## Notes on shear strain between [0001] and [1-100] and the target mean nearest-neighbour distance of MnTe (NiAs type)

The mean nearest-neighbour distance of MnTe (NiAs type) should come to 2.7577 Å (tolerance 0.0010 Å). The shear strain between [0001] and [1-100] is varied, and each setting is calculated with PBEsol in GPAW 26.7.0. Calculations are limited to 0, +0.75, +1.5 and +2.25 %.

At +1.5 % the result is 2.7494 Å. The value is below the target. To learn the direction, +2.25 % is tried next and gives 2.7413 Å. The last two runs, joined by a straight line, put the target near +0.73 %. Next is +0.75 %, the nearest available, with 2.7576 Å. Target reached, and the search ends after three runs.